# Screening crystals that contain aluminium for a target electronic permittivity

Target: an electronic permittivity of 4.03, within 0.20, among 11 crystals that contain aluminium. Each candidate is calculated with PBEsol in VASP 6.6.1, one after the other.

For each candidate, the minimum direct gap is already known from earlier calculations:

\begin{tabular}{lrr}
\hline
candidate & structure & minimum direct gap (eV) \\
\hline
AlAuS2 & P6\_3/mmc & 1.672 \\
YAl2Cu3O6 & C2/m & 2.013 \\
Al2AsP & P-4m2 & 1.320 \\
YScAl2N4 & P-42m & 1.705 \\
YAl2N3 & P3m1 & 2.629 \\
YAlAsP & R3m & 1.601 \\
YScAl2O6 & I-42m & 3.000 \\
Y2AlGaO6 & P-6m2 & 3.274 \\
LaAlO3 & R-3c & 3.977 \\
Al2Se2S & Imm2 & 2.090 \\
LuYAl2O6 & R3 & 4.218 \\
\hline
\end{tabular}

In crystals that contain aluminium, the electronic permittivity is mostly lower when the minimum direct gap is larger, as earlier results show. The search uses this trend to pick candidates.

The search starts with Al2AsP, which gives 8.91. The result is too high, so the next candidate has a larger minimum direct gap: LaAlO3, with 3.977 eV. It gives 4.75. The result lies above the target. Next is LuYAl2O6, whose minimum direct gap of 4.218 eV is larger, and the calculation gives 3.99. The value meets the target 4.03 within the tolerance, so this crystal is the result of the search.